## Finding a wanted formation energy among crystals of space group Fm-3m

We search 12 crystals of space group Fm-3m for one with a formation energy of −3.51 eV/atom, within 0.10 eV/atom. Each candidate is calculated in turn with PET-MAD-S 1.6 in UPET 0.3.1.

From earlier calculations, the candidates have the following mean nearest-neighbour distances.

```
candidate   mean nearest-neighbour distance (Å)
LuYCl6                                    2.596
K2AgWI6                                   3.043
Na2LiScF6                                 2.127
Cs2LaTlCl6                                3.059
Na3Bi                                     3.289
ScPb2PSe6                                 2.658
ScInTl2F6                                 2.308
Cs2InAgCl6                                2.792
Na2ScAgF6                                 2.241
Tl2HgBiF6                                 2.484
Y6ZnGaC2                                  2.632
Ba3WS6                                    2.688
```

For crystals of space group Fm-3m, earlier results suggest that the mean nearest-neighbour distance and the formation energy tend to rise together. That helps in choosing which candidate to try.

For ScPb2PSe6, the first candidate, the formation energy is −0.33 eV/atom. Since the value is too high, we move to Na2LiScF6, which has a smaller mean nearest-neighbour distance (2.127 Å). The result is −3.51 eV/atom. This crystal meets the target of −3.51 eV/atom, so the search stops after two runs.